We seek the thickness of a film with (10-10) faces for which the calculated mean nearest-neighbour distance of MgSe (wurtzite) equals 2.4962 Å within 0.0010 Å. All runs use PBEsol in VASP 6.6.1. Only the settings 3.7, 7.3, 11 and 14.6 Å can be computed.

We begin at 3.7 Å, which yields 2.4934 Å. Since the first run sat at the end of the available range and fell short of the target, the remaining candidates all lie on one side. 7.3 Å is taken next and yields 2.4966 Å. This is within the tolerance, so the search ends.